Among 11 crystals of space group I-42d that contain antimony, we are looking for a Debye temperature of 457.61 K, within 5.00 K, calculating one candidate after another with PET-OMAD-S in UPET.

Each candidate's mean atomic mass is known in advance, and the list is below.

```json
[
  {"candidate": "ZnSnSb2", "mean atomic mass (u)": 106.90},
  {"candidate": "ZnGeSb2", "mean atomic mass (u)": 95.38},
  {"candidate": "GaInSb2", "mean atomic mass (u)": 107.02},
  {"candidate": "CuSbN2", "mean atomic mass (u)": 53.33},
  {"candidate": "Ga2SbP", "mean atomic mass (u)": 73.05},
  {"candidate": "CdSnSb2", "mean atomic mass (u)": 118.66},
  {"candidate": "GaAlSb2", "mean atomic mass (u)": 85.06},
  {"candidate": "BSi2Sb", "mean atomic mass (u)": 47.19},
  {"candidate": "InAlSb2", "mean atomic mass (u)": 96.33},
  {"candidate": "ZnSiSb2", "mean atomic mass (u)": 84.25},
  {"candidate": "BeSnSb2", "mean atomic mass (u)": 92.81}
]
```

For crystals of space group I-42d that contain antimony, past results suggest that a lower Debye temperature usually comes with a higher mean atomic mass. We pick candidates with that in mind.

Our first calculation, for GaInSb2, gives 206.95 K. To bring the value up to the target, we chose a crystal with a lower mean atomic mass, namely BSi2Sb at 47.19 u. The result is 458.47 K. So this is the crystal we were looking for, and the search ends after two runs.